**Finding the biaxial strain in the (100) plane that gives NaMnPO4 (Pnma) the wanted volume per atom**

This memo describes a search for the biaxial strain in the (100) plane at which NaMnPO4 (Pnma) has a volume per atom of 11.78 Å³, within 0.01 Å³. Each run is a calculation with PBEsol in the unnamed code. Calculations can be run only at the following settings: -1.5, -1, -0.5 and 0 %.

A first run at −1.5 % gives 11.62 Å³.

With the result too low, the choice of the next setting follows from the fact that stretching a crystal usually gives it more volume. Running −1 % gives 11.67 Å³.

From the last two runs, a linear estimate places the target near +0.10 %. The run at 0 %, the nearest available setting, gives 11.78 Å³.

This is within the tolerance, so the search ends here after three runs.